Finding a wanted longitudinal speed of sound among crystals that contain carbon

Question: which of 12 crystals that contain carbon has a longitudinal speed of sound of 6.7 km/s, within 0.1 km/s? The longitudinal speed of sound is calculated with PET-OMat-S in UPET, one candidate at a time. Already known for all candidates is the mean atomic mass:

| candidate | structure | mean atomic mass (u) |
|---|---|---|
| HfMoC | P3m1 | 95 |
| W3SiC4 | P-43m | 78 |
| HfTaNbC3 | I4mm | 81 |
| WMoC | I4_1md | 97 |
| Ta2Nb3V2C7 | R3m | 59 |
| Ge2Pb5C3 | Imm2 | 122 |
| Si2GeC | P-4m2 | 35 |
| Ni2CN | P4/mmm | 36 |
| Nb4V2C3 | P-3m1 | 57 |
| V3MoC2 | P-3m1 | 45 |
| Zr3TaC4 | Pm-3m | 63 |
| SiGe8SnC2 | Cm | 63 |

Earlier results for crystals that contain carbon show that a higher mean atomic mass mostly goes with a lower longitudinal speed of sound, which guides the choice.

Si2GeC comes first. Its longitudinal speed of sound is 6.9 km/s. The result is too high. Next comes Ni2CN, whose mean atomic mass is higher (36 u). It gives 6.8 km/s. This is the crystal that was wanted, and the search ends.